At which share of Br replaced by Cl does the band gap of CsPbBr3 (cubic perovskite) come to 2.462 eV, within 0.020 eV? Calculations with r2SCAN in VASP answer this. The set of permitted settings is 0, 33.3, 66.7 and 100 %. Runs outside this set are not possible.

Run 1 at 33.3 %: 2.096 eV. Too low. To establish the direction, the next run is at 66.7 %, which gives 2.142 eV.

Continuing in the same direction, the run at 100 % gives 2.471 eV. The target of 2.462 eV is met within tolerance, and the search stops here. Interpolating between the runs places the exact value of 2.462 eV near 99.1 %.